The density of crystals of space group P3m1 that contain carbon and the selection of a candidate

Among 10 crystals of space group P3m1 that contain carbon, one was sought whose density came to 3.940 g/cm³, to within 0.200 g/cm³. The candidates were calculated one by one with PET-OMat-S, using UPET 0.3.1.

For every candidate, the mean atomic mass had been known beforehand. The values are given below.

| candidate | mean atomic mass (u) |
|---|---|
| VBC2 | 21.44 |
| TiSnPbC | 96.45 |
| Si12Sn3C | 44.07 |
| Ge6SnC | 70.81 |
| HfTi3Al2C2 | 50.01 |
| Zr2VCN2 | 45.57 |
| Nb4V2C3N3 | 45.96 |
| Ge3Pb2C3 | 83.54 |
| TaSi5SnC5 | 41.68 |
| Si7GeC8 | 22.83 |

The selection was guided by earlier results for crystals of space group P3m1 that contain carbon, in which the density was mostly higher where the mean atomic mass was higher. For TaSi5SnC5, the first candidate, the density was 5.392 g/cm³. The result exceeded the target, and a candidate with a lower mean atomic mass was chosen, VBC2 at 21.44 u. This gave 3.904 g/cm³. It was thus the crystal that had been looked for, with a result matching the target of 3.940 g/cm³.